The search covers 10 crystals of space group Fmmm. The goal is a band gap of 0.46 eV, within 0.03 eV. One by one, candidates get a PBE calculation in SIESTA.

The formation energy of every candidate is already known from earlier calculations. Here they are.

| candidate | formation energy (eV/atom) |
|---|---|
| Cs3Na3Br2O2 | -1.481 |
| Rb2As3 | -0.502 |
| TaW2Si6 | -0.359 |
| VW2Si6 | -0.373 |
| CrFeB | -0.321 |
| W5Mo2 | -0.006 |
| Cs3K3Br2O2 | -1.508 |
| Cs3Rb3Br2O2 | -1.493 |
| Rb2P3 | -0.543 |
| Fe2Co | -0.038 |

Earlier results for crystals of space group Fmmm show a pattern. Those with a higher formation energy mostly have a smaller band gap. This guides the choice of the next candidate.

1. The first candidate is W5Mo2. Its band gap comes out at 0.00 eV.
2. The result is below the target. We turn to a crystal with a lower formation energy: Rb2P3, at -0.543 eV/atom. Its result is 0.70 eV.
3. Fitting a straight line to the last two results gives a formation energy of about -0.359 eV/atom. So TaW2Si6 is next, at -0.359 eV/atom. Its result is 0.00 eV.
4. Draw a straight line through the last two points. It reaches the target at a formation energy of roughly -0.480 eV/atom. Rb2As3, at -0.502 eV/atom, is the closest match left. It gives 0.43 eV.

That is close enough to 0.46 eV. The search among the crystals ends here.